Candidates from a set of 14 crystals of space group Cmmm are calculated in turn, with LDA in SIESTA, until one has a density of states near the Fermi level within 0.030 states/eV per atom of 0.839 states/eV per atom. All structures had been relaxed with PBE before these calculations. For all candidates, the mean atomic mass is known in advance. The values are as follows.

| candidate | mean atomic mass (u) |
|---|---|
| Co2NiPt | 92.91 |
| Fe7Pd | 62.17 |
| Fe3Co | 56.62 |
| NbVSe4 | 76.62 |
| VWSe4 | 91.78 |
| Mn3CoNi4 | 57.31 |
| NbCrS2O2 | 40.17 |
| TaCrS2O2 | 54.84 |
| TaVO4 | 49.31 |
| VCrS2O2 | 33.18 |
| FeRu | 78.46 |
| CuPt | 129.31 |
| TiMo | 71.91 |
| TiRuO4 | 35.49 |

In earlier results for crystals of space group Cmmm, the mean atomic mass and the density of states near the Fermi level mostly rise together: a higher mean atomic mass comes with a higher density of states near the Fermi level. The search uses this. The search starts with VCrS2O2, which gives 0.477 states/eV per atom. This is too low, so a crystal with a higher mean atomic mass is next: Fe7Pd, with 62.17 u. It gives 0.942 states/eV per atom. The last two results, taken on a straight line, point to a mean atomic mass near 55.75 u. The next candidate is therefore Fe3Co, at 56.62 u, which gives 0.855 states/eV per atom. This crystal is the one sought, and the search ends.